The question addressed here is at which share of Sb replaced by As the volume per atom of AlGa4Sb5 (Imm2) reaches 29.885 Å³, within 0.300 Å³, and it is answered by MACE-MPA-0 calculations in MACE 0.3.16. Calculations are available only at 0, 40, 60, 80 and 100 %, so the answer can be given only in terms of these settings.

The first run, at 40 %, gives 27.193 Å³.

This is too low, and a single run does not show in which direction the setting should move, so a second run is made at 0 %, giving 29.820 Å³. With this value inside the tolerance, the search is complete, having taken two runs in total.